The question is which of 16 single layers reaches an ionisation energy of 8.627 eV, within 0.090 eV. Each candidate is calculated in turn, with r2SCAN in GPAW.

For each candidate, earlier calculations provide the band gap. These values are listed below.

| candidate | band gap (eV) |
|---|---|
| Ga3As2N | 0.65 |
| Zr2PtSe2S4 | 1.41 |
| HfPtS4 | 1.16 |
| AsI3 | 2.47 |
| BaIn2Te4 | 0.91 |
| WMo2Se6 | 1.53 |
| NiBr2 | 1.85 |
| GeSnSe4 | 0.50 |
| Ga8Se5S3 | 2.58 |
| ZrHfTeSe2S | 0.41 |
| PbBr2 | 3.15 |
| In2Sb4Te3Se6 | 0.44 |
| ScCl3 | 4.36 |
| PbS | 2.10 |
| PdS2 | 1.38 |
| PtSnTe4 | 0.22 |

Earlier data on single layers: band gap and ionisation energy mostly rise together. So a larger band gap points to a higher ionisation energy. This guides the selection.

Run 1 is for BaIn2Te4. It gives 5.976 eV.

The last result is too low, so the search moves to a larger band gap. ScCl3 (4.36 eV) gives 8.579 eV.

This crystal is the one sought. The search ends.